We have 14 crystals that contain rubidium and want one whose band gap is 6.8 eV, give or take 0.2 eV. The band gap is calculated with PBE in VASP, one candidate at a time. Earlier calculations already give the formation energy of each candidate, listed below.

| candidate | formation energy (eV/atom) |
|---|---|
| Rb4P3Br3 (Cm) | −0.96 |
| CsRb3Br2F2 (I4/mmm) | −2.13 |
| RbKMg2F6 (Fm-3m) | −3.27 |
| RbKZn2F6 (Fm-3m) | −2.54 |
| RbScO2 (P6_3/mmc) | −2.67 |
| Rb4CrPtF12 (R-3m) | −2.46 |
| RbCdHg3As3 (Pmm2) | −0.04 |
| CsRbSnI6 (F-43m) | −1.02 |
| Rb2K2PCl (R-3m) | −0.72 |
| CsRbTeBr6 (F-43m) | −1.18 |
| Rb4Cd2CS2 (P4/mmm) | 0.08 |
| CsRb2Sn3Br9 (P-3m1) | −1.29 |
| RbSbP2 (Fd-3m) | 0.51 |
| Rb2PbPBr (Cmmm) | −0.58 |

Previous calculations on crystals that contain rubidium show a pattern: where the formation energy is higher, the band gap is mostly smaller. This steers our choice. The search opens with CsRb3Br2F2. Its band gap is 4.1 eV. That is too low, so we moved to a crystal with a lower formation energy: RbKMg2F6, at −3.27 eV/atom. It gives 6.9 eV. This crystal meets the target of 6.8 eV, which completes the search.